# A target effective hole mass among crystals that contain tin

Among 12 crystals that contain tin, which reaches an effective hole mass of 0.26 mₑ to within 0.05 mₑ? Calculations with GPAW at the GLLB-SC level, one crystal at a time, decide it. These calculations use structures relaxed with rev-vdW-DF2. Earlier calculations give the minimum direct gap of each candidate:

```
candidate    structure  minimum direct gap (eV)
ZrSn2SeS5         P3m1                     1.94
Ge7SnSe6S2          Pm                     1.47
GeSn3O4           C2/m                     3.22
MgGeSn2O4           Cm                     3.60
CdSnI4            C2/m                     2.90
Ge3SnTeSe3          Pm                     1.05
GeSnO2            Aem2                     3.33
Sn2Pb2Se3S          Pm                     1.57
GeSnBi4Te8        C2/m                     0.81
SnBi2Sb2Te7       P3m1                     0.44
Sn2SeS3           P3m1                     1.78
CdGeSn2O4           Cm                     2.37
```

For crystals that contain tin, earlier results mostly pair a larger minimum direct gap with a larger effective hole mass, and this guides the search.

The search begins with Sn2SeS3, at 0.61 mₑ. Above the target, hence Ge3SnTeSe3 next, whose minimum direct gap of 1.05 eV is smaller. Result: 0.39 mₑ. A linear estimate from the last two results points to a minimum direct gap near 0.62 eV, so we take SnBi2Sb2Te7 (0.44 eV), the nearest remaining, and get 0.07 mₑ. From a straight line through the last two points, the minimum direct gap should be near 0.80 eV. We choose GeSnBi4Te8, with 0.81 eV, and obtain 0.11 mₑ. After four runs, the search stops without a find. Going by the results and the search rule, the minimum direct gap should be between 0.81 eV and 1.05 eV, and none of the remaining candidates has a value in that range. The closest was Ge3SnTeSe3, with 0.39 mₑ.